Among 14 crystals of space group I4_1/amd, we look for one with a band gap of 0.8 eV, within 0.2 eV, calculating each candidate separately with WC in SIESTA 5.4.2. The table lists the mean nearest-neighbour distance of each candidate, taken from earlier calculations.

| candidate | mean nearest-neighbour distance (Å) |
|---|---|
| CaCrO4 | 1.7711 |
| TaO2 | 2.0021 |
| Sn | 3.0422 |
| LiGaO2 | 1.9827 |
| SrLi4N2 | 2.0809 |
| In2AgGe2 | 2.7959 |
| HfSiO4 | 1.7140 |
| LiIn2Ge2 | 2.8637 |
| MgHfN2 | 2.1928 |
| YVO4 | 1.8093 |
| LiInO2 | 2.1867 |
| BaCu2O2 | 1.9898 |
| ZrO2 | 2.0692 |
| LiAg | 2.7584 |

Among crystals of space group I4_1/amd, a larger mean nearest-neighbour distance mostly goes with a smaller band gap, according to earlier results. The search uses this to choose the next candidate. First in line is LiIn2Ge2, with a calculated value of 0.0 eV. Since the value is too low, we turn to LiAg, with a smaller mean nearest-neighbour distance of 2.7584 Å. The result is 0.0 eV. Too low. A smaller mean nearest-neighbour distance should help, so LiInO2 (2.1867 Å) comes next and yields 1.9 eV. Too high. A larger mean nearest-neighbour distance should help, so MgHfN2 (2.1928 Å) comes next and yields 0.7 eV. With this result, the search has found its crystal after four runs.